TiSiGe (Fdd2): determination of the share of Ti replaced by Zr required for a specified distance to the site's neighbours

At what share of Ti replaced by Zr does TiSiGe (Fdd2) have a distance to the site's neighbours of 2.70 Å, within 0.01 Å? This is determined by calculation, using r2SCAN+D3(BJ) in the unnamed code. For this study, calculations are possible at 0, 8.33, 12.5 and 25 % and at no other setting.

The first run, at 8.33 %, gives 2.77 Å. The result exceeds the target, but one run cannot show the trend. A second run at 12.5 % gives 2.78 Å. That moved away from the target, so we went the other way, to 0 %, which gives 2.71 Å. The value falls within tolerance, which concludes the search after three runs.